Finding the share of Ge replaced by Sn at which Ge (diamond) reaches a target mean nearest-neighbour distance

To find the share of Ge replaced by Sn that brings the mean nearest-neighbour distance of Ge (diamond) to 2.54 Å (tolerance 0.02 Å), we ran a series of PET-OMAD-S calculations in UPET. Only the settings 0, 37.5, 50, 87.5 and 100 % are accessible in the present set of runs.

The first run, at 87.5 %, gives 2.74 Å. Being too high, the result alone does not indicate the way to go, so we tried 50 % next and obtained 2.65 Å. At 0 %, the setting closest to the linear estimate of 4 %, the result is 2.46 Å. From a straight line through the two most recent points, the target lies at roughly 21 %. At 37.5 %, the closest setting available, we obtain 2.55 Å. No further settings were tried, as this value falls within the tolerance. The search thus required four runs.

In the following table, the runs are collected in the order in which they were carried out.

| share replaced (%) | mean nearest-neighbour distance (Å) |
|---|---|
| 87.5 | 2.74 |
| 50 | 2.65 |
| 0 | 2.46 |
| 37.5 | 2.55 |